We search 9 films that contain zinc for one whose ionisation energy equals 5.2 eV within 0.1 eV. Each candidate in turn gets a calculation with PBE in SIESTA 5.4.2. PBEsol provides the relaxed crystal structures that these calculations start from. Earlier calculations give the band gap of each candidate, as the following table lists.

\begin{tabular}{lrrr}
\hline
candidate & crystal structure & film & band gap (eV) \\
\hline
Mg2ZnCdO4(110) & P4mm & 4.4 Å & 1.62 \\
NaScZn4N4(100) & P2/m & 11.5 Å & 1.02 \\
K4ZnP2(11-20) & R-3m & 5.6 Å & 1.02 \\
Zn3CdO4(010) & Cm & 6.6 Å & 1.33 \\
HfZnO3(11-20) & R3c & 10.6 Å & 3.11 \\
ZnSe2(110) & Pa-3 & 4.4 Å & 1.03 \\
MnZnTe2(11-20) & R3m & 8.7 Å & 0.40 \\
ZnSiN2(100) & Pna2\_1 & 5.2 Å & 2.43 \\
ZnHgSe2(11-20) & P3m1 & 8.3 Å & 1.53 \\
\hline
\end{tabular}

Among films that contain zinc, a larger band gap mostly goes with a higher ionisation energy, as earlier results show. The search uses this to choose its candidates.

Starting with Zn3CdO4(010), we find an ionisation energy of 5.9 eV.

Too high, so we pick a crystal with a smaller band gap, namely NaScZn4N4(100) at 1.02 eV. It yields 3.2 eV.

A linear estimate gives a band gap of about 1.25 eV. ZnSe2(110) comes nearest among the remaining candidates, with 1.03 eV, and its result is 5.2 eV.

This value meets the target of 5.2 eV, so the search has found its crystal.